### Screening of crystals of three elements for a target volume per atom

Calculations with MACE-MPA-0 in MACE were performed for one candidate at a time, to identify which of 10 crystals of three elements has a volume per atom of 24.3 Å³ within 0.6 Å³.

Known values of the mean atomic mass for the candidates are as follows.

| candidate | structure | mean atomic mass (u) |
|---|---|---|
| Fe2Co3Au3 | Pmmm | 110 |
| InAgI2 | I4/mcm | 119 |
| LuGaO3 | R3c | 59 |
| TaNbRe2 | C2/m | 162 |
| Ti3NbN4 | Pmmm | 37 |
| NaLaO2 | I4_1/amd | 48 |
| CoAuSn8 | C222 | 121 |
| In3Au3Sb2 | Pmm2 | 147 |
| BaTiS3 | Amm2 | 56 |
| AlBiO3 | cubic perovskite | 57 |

Within crystals of three elements, earlier results link a higher mean atomic mass to a larger volume per atom in most cases. The candidates were chosen on this basis.

Starting with AlBiO3, the volume per atom comes out as 11.0 Å³.

The value lies below the target. CoAuSn8, whose mean atomic mass is higher at 121 u, was calculated next and gives 24.2 Å³.

With this result within the tolerance, the search is complete. It required two runs.